Aim: find which of 12 crystals that contain hafnium reaches a formation energy of -1.1314 eV/atom, give or take 0.1000 eV/atom. Method PBEsol, program VASP 6.6.1, one crystal at a time. From earlier calculations I already have the volume per atom of each candidate:

| candidate | volume per atom (Å³) |
|---|---|
| HfTiNbN3 (I4mm) | 10.50 |
| Hf3WO8 (P-4m2) | 10.48 |
| YHf2TaO8 (I-4) | 11.33 |
| HfTaZnRe (F-43m) | 16.53 |
| ZrHf2Pb3O9 (Amm2) | 14.20 |
| Ca2ZrHfTe6 (P2_1/c) | 29.68 |
| Hf3AsPS3 (P-6) | 19.17 |
| Zr3HfN4 (P-6m2) | 11.68 |
| ZrHfTiMoO8 (P2) | 12.97 |
| HfNiGe (half-Heusler) | 16.12 |
| HfTiSiGe (Pmma) | 16.23 |
| Sr2ZrHfO6 (Fm-3m) | 13.93 |

Among crystals that contain hafnium, a larger volume per atom has mostly gone with a higher formation energy in earlier results, so I let the volume per atom guide my choice.

I start with ZrHf2Pb3O9: -2.6280 eV/atom.

Below target, so I go to Hf3AsPS3, with a larger volume per atom of 19.17 Å³, and get -1.1838 eV/atom.

It matches -1.1314 eV/atom within the tolerance, so this is the crystal I wanted.